For Ga2InTeSe2 (single layer), which strain along the line at right angles to a shortest lattice vector under uniaxial stress gives a band gap of 1.05 eV, within 0.01 eV? Each run is an LDA calculation in CP2K 2026.2. Only the following settings are available: 0, +1, +2 and +3 %.

The search begins at 0 %, with a result of 1.17 eV. The first run used a setting at one end of the range. Its result was too high. Only settings on one side remain. The next run uses +1 % and gives 1.11 eV. By a linear estimate the target lies near +2.0 %. The nearest setting available is +2 %. Result: 1.05 eV. The target was 1.05 eV. This result is within the tolerance, so the search ends.